The aim was to find which of 12 films that contain phosphorus has a minimum direct gap of 0.4 eV to within 0.1 eV. Candidates were calculated one after another with VASP at the PBE level. The following table lists the candidates together with their mean nearest-neighbour distance, taken from earlier calculations.

| candidate | crystal structure | film | mean nearest-neighbour distance (Å) |
|---|---|---|---|
| AlGaInP3(010) | Imm2 | 4.0 Å | 2.35 |
| Al3Ga2As3P2(100) | Imm2 | 6.0 Å | 2.40 |
| Na3PSe4(100) | P-42_1c | 11.1 Å | 2.51 |
| Ga2BiP(11-20) | R3m | 8.4 Å | 2.48 |
| Al2PN(11-20) | R3m | 3.4 Å | 1.93 |
| LiBeP(100) | P4/nmm | 9.0 Å | 2.28 |
| Ga3AsP2(11-20) | P3m1 | 3.9 Å | 2.33 |
| Na2InCuP2(001) | P-4m2 | 7.1 Å | 2.77 |
| AlGa2As2P(11-20) | P3m1 | 8.0 Å | 2.41 |
| AlGa2P3(010) | – | 12 Å, P at the surface | 2.36 |
| In3SbAsP(100) | Imm2 | 11.1 Å | 2.66 |
| AlP(110) | zinc blende | 7.8 Å | 2.35 |

Among films that contain phosphorus, a larger mean nearest-neighbour distance has been found in earlier results to go mostly with a smaller minimum direct gap, and the selection was guided accordingly.

The first candidate was Al2PN(11-20), for which a minimum direct gap of 2.8 eV was obtained. Since the value exceeded the target, In3SbAsP(100), with a larger mean nearest-neighbour distance of 2.66 Å, was calculated next, yielding 0.4 eV. This crystal is therefore the one that was sought, and the search was ended.